Selecting among crystals of space group R-3 by lattice parameter a

Which of 9 crystals of space group R-3 has a lattice parameter a of 5.17 Å, within 0.08 Å? To answer this, the lattice parameter a is calculated for one candidate at a time with r2SCAN+D3(BJ) in the unnamed code.

The table below gives the known mean atomic mass of each candidate.

| candidate | mean atomic mass (u) |
|---|---|
| Ni2PtSe6 | 87 |
| HfCdO3 | 68 |
| SiSbTe3 | 107 |
| MgSiSe3 | 58 |
| LiNbO3 | 30 |
| KNbO3 | 36 |
| SiBiTe3 | 124 |
| LiSbO3 | 35 |
| ZnGeSe3 | 75 |

The choice is guided by earlier results for crystals of space group R-3: within that group, those with a higher mean atomic mass mostly show a larger lattice parameter a.

1. First, HfCdO3 is calculated, giving a lattice parameter a of 5.51 Å.
2. This is too high, so the next candidate has a lower mean atomic mass: MgSiSe3, with 58 u. It gives 6.36 Å.
3. This goes against the rule of thumb: MgSiSe3 lies further from the target, showing that mean atomic mass is not the whole story. The search goes on. Since the result exceeds the target, LiSbO3 is chosen next for its lower mean atomic mass of 35 u. Its value is 5.19 Å.

This crystal matches the target within the tolerance and is the one sought.